## Tuning the density of states near the Fermi level of TiMo (Cmmm) by strain along [010] under uniaxial stress

Question: at which strain along [010] under uniaxial stress does the density of states near the Fermi level of TiMo (Cmmm) come to 1.218 states/eV per atom, within 0.005 states/eV per atom? I answer it with PBEsol+SOC calculations in FLEUR. The geometries come from an earlier PBE relaxation. Only -2.4, -1.6, -0.8 and 0 % can be computed, so I stay with those.

At 0 % the result is 1.207 states/eV per atom.

I started at one end of the available settings and the value was too low. Every remaining setting lies on one side. With -1.6 % the value is 1.260 states/eV per atom.

The target lies between the results at -1.6 % and 0 %, so I try -0.8 %. It gives 1.234 states/eV per atom.

The search ends without a match. -0.8 % and 0 % are neighbouring settings whose results bracket 1.218 states/eV per atom, yet both miss the tolerance. I keep 0 % as the closest, at 1.207 states/eV per atom. Interpolating linearly, 1.218 states/eV per atom would be reached at about -0.33 %.